Calculations with PET-OMat-S in UPET 0.3.1 are used to find the pressure at which the lattice parameter c of SiGe2C (P3m1) comes to 11.9148 Å, within 0.0100 Å. Calculations can be carried out only at the following settings: 0, 4, 8, 12 and 16 GPa.

A first run was made at 0 GPa, giving 12.0202 Å. Because pressure usually shortens the lattice parameters, a value that is too high indicates on which side the next setting should lie. The run is therefore made with 8 GPa. It gives 11.8359 Å. A straight line through the last two runs reaches the target at about 4.6 GPa. The nearest available setting, 4 GPa, was run next and gave 11.9092 Å. The value is accepted, since it falls within the tolerance of the target. The search ends after three runs.

All completed runs are given in the following table, listed in the order in which they were made.

```
pressure (GPa)	c (Å)
0	12.0202
8	11.8359
4	11.9092
```